## Minimum direct gap of ZrTiPb2O6 (P4mm) as a function of biaxial strain in the (110) plane

At which biaxial strain in the (110) plane does the minimum direct gap of ZrTiPb2O6 (P4mm) equal 2.54 eV, within 0.01 eV? The question is answered by PBE calculations in CP2K 2026.2. Structural relaxation preceded these calculations and was performed with PBEsol. Results may be obtained at -3.6, -2.4, -1.2 and 0 %, but not at intermediate or other settings.

The initial run is made at 0 % and gives 2.83 eV. At the limit of the range the value obtained was higher than required. The search therefore moves inward to −1.2 %, for which the calculation gives 2.76 eV. Since the last step moved toward the target without reaching it, the setting is taken further, to −3.6 %, giving 2.54 eV. As this is within the tolerance of the target value, no further runs were made. The search required three runs.